The target is a band gap of 1.096 eV for KZnSb (P-6m2), within 0.030 eV. The setting to vary is the biaxial strain in the (0001) plane. Each run uses TASK in GPAW. All structures had been relaxed with PBEsol before this step. The available settings are 0, +1.5, +3 and +4.5 %. No others can be used.

A run at 0 % comes first. It returns 1.524 eV. An extreme setting was tried first. The value there is too high. Only one direction is left open. Setting +1.5 % is run next. It yields 1.305 eV.

The linear estimate from the last two runs is about +2.9 %. We run the nearest setting, +3 %. The result is 1.092 eV. This is close enough. The search is complete after three runs.

The table lists every run described above, in the order in which it was made.

| strain (%) | band gap (eV) |
|---|---|
| 0 | 1.524 |
| 1.5 | 1.305 |
| 3 | 1.092 |